Which of 15 crystals that contain titanium has a formation energy of −2.6630 eV/atom, within 0.1000 eV/atom? We calculate the formation energy with r2SCAN in VASP, one candidate at a time. The following table shows the mean nearest-neighbour distance for all candidates, known from earlier calculations.

| candidate | structure | mean nearest-neighbour distance (Å) |
|---|---|---|
| TiMo | Pmm2 | 2.6756 |
| HfTi2VSi4 | Pmm2 | 2.5583 |
| TiSi2GeO8 | Imm2 | 1.7901 |
| TiSi3O8 | Immm | 1.7842 |
| HfTiAsC | P3m1 | 2.3397 |
| Ti3V3Al2C4 | P-3m1 | 2.1688 |
| TiTa2NbGe4 | I-4m2 | 2.5976 |
| Sr2ZrTiO6 | P4/mmm | 2.1511 |
| Sr3HfTi2O9 | Cmmm | 2.1129 |
| BaSrZrTiO6 | Pmm2 | 2.1200 |
| Ti2CoO4 | spinel | 1.9828 |
| TiTaW6 | Pmmm | 2.7470 |
| Ti3Cu4 | I4/mmm | 2.5763 |
| Zr3TiSe8 | Pmm2 | 2.5695 |
| HfTi2WO8 | C2/m | 1.9790 |

To choose the next candidate, we use a trend seen in earlier results for crystals that contain titanium: those with a larger mean nearest-neighbour distance mostly have a higher formation energy.

We start with Ti3V3Al2C4. Its formation energy is −0.7912 eV/atom. Since we are above the target, we move to a smaller mean nearest-neighbour distance and try TiSi2GeO8, with a mean nearest-neighbour distance of 1.7901 Å. This gives −2.6988 eV/atom. That is close enough to the target of −2.6630 eV/atom, so the search ends with this crystal after two runs.